Which of 13 crystals of space group C2 reaches a minimum direct gap of 7.7 eV within 0.2 eV? We answer this by calculating each candidate in turn with r2SCAN in the unnamed plane-wave code.

From earlier calculations, the mean nearest-neighbour distance of each candidate is known:

```
candidate   mean nearest-neighbour distance (Å)
Al2Cu2TeS3                                 2.32
Mg3Si2GeP6                                 2.34
Al2Ag2SeS3                                 2.35
AlGa2In3P6                                 2.43
In2Ag2SeS3                                 2.51
Al3Ga2P5                                   2.37
Al3Ga2Sb5                                  2.66
Al3Ga2As5                                  2.46
SiC3O8                                     1.39
TiC3O8                                     1.41
Li4TiCO6                                   1.66
CdHg2Te3                                   2.72
In2Cu2Te3S                                 2.47
```

The search draws on earlier results for crystals of space group C2, in which the minimum direct gap is mostly smaller where the mean nearest-neighbour distance is larger. For Al2Cu2TeS3, the first candidate, we obtain a minimum direct gap of 1.6 eV. The value falls short, so we move to TiC3O8, with a smaller mean nearest-neighbour distance of 1.41 Å. It returns 3.0 eV. The result falls short of the target. We therefore pick SiC3O8, whose mean nearest-neighbour distance is smaller at 1.39 Å, and obtain 7.6 eV. With this result the search finds its crystal and stops after three runs.